We looked for a crystal with a density of 5.92 g/cm³, give or take 0.50 g/cm³, among 12 crystals of two elements. Candidates were calculated one by one with SG4 in VASP.

Here is the mean atomic mass of every candidate, known beforehand:

```
candidate     structure  mean atomic mass (u)
AlAs           wurtzite                 50.95
SnO2             P6_222                 50.24
AlAu             P4/nmm                111.98
GaN           rock salt                 41.87
V5Ir               Cmmm                 74.49
AgAu             P4/nmm                152.42
PbTe          rock salt                167.40
Mg2C       antifluorite                 20.21
InS           rock salt                 73.44
AgAu          CsCl type                152.42
GaP           rock salt                 50.35
TiAl3              Pmmm                 32.20
```

For crystals of two elements, earlier results point to a rule: a higher mean atomic mass usually means a higher density. That guides the choice of candidates.

Starting with SnO2, we get 3.66 g/cm³.

That is too low, so next comes a crystal with a higher mean atomic mass: InS, at 73.44 u. It gives 5.64 g/cm³.

This crystal is the one we were after, and the search ends.